# Candidates among crystals of the Cu3Au type with a prescribed linear thermal expansion coefficient at 300 K

We sought, among 13 crystals of the Cu3Au type, one with a linear thermal expansion coefficient at 300 K of 7 ×10⁻⁶/K, within 1 ×10⁻⁶/K. The linear thermal expansion coefficient at 300 K was calculated for one candidate at a time, using PET-OMAD-S in UPET. For each candidate, the table below lists the bulk modulus from earlier calculations.

```json
[
  {"candidate": "Pt3Pb", "bulk modulus (GPa)": 185.93},
  {"candidate": "Ni3Pb", "bulk modulus (GPa)": 161.55},
  {"candidate": "AgAu3", "bulk modulus (GPa)": 145.24},
  {"candidate": "ZrHg3", "bulk modulus (GPa)": 102.22},
  {"candidate": "ZrPt3", "bulk modulus (GPa)": 218.94},
  {"candidate": "PdIr3", "bulk modulus (GPa)": 329.01},
  {"candidate": "Cu3Au", "bulk modulus (GPa)": 151.12},
  {"candidate": "AuPt3", "bulk modulus (GPa)": 238.56},
  {"candidate": "VIr3", "bulk modulus (GPa)": 323.24},
  {"candidate": "ZrAl3", "bulk modulus (GPa)": 95.42},
  {"candidate": "HfAl3", "bulk modulus (GPa)": 105.60},
  {"candidate": "TiAl3", "bulk modulus (GPa)": 97.74},
  {"candidate": "PtRh3", "bulk modulus (GPa)": 298.54}
]
```

Among crystals of the Cu3Au type, a higher bulk modulus has mostly gone with a smaller linear thermal expansion coefficient at 300 K in earlier results. The search was guided by this relation.

The first candidate, Ni3Pb, gives a linear thermal expansion coefficient at 300 K of 12 ×10⁻⁶/K.

Next, PtRh3 was chosen for its higher bulk modulus of 298.54 GPa, since the previous value was too high. It yields 8 ×10⁻⁶/K.

This crystal is therefore the one sought, and the search ended after two runs.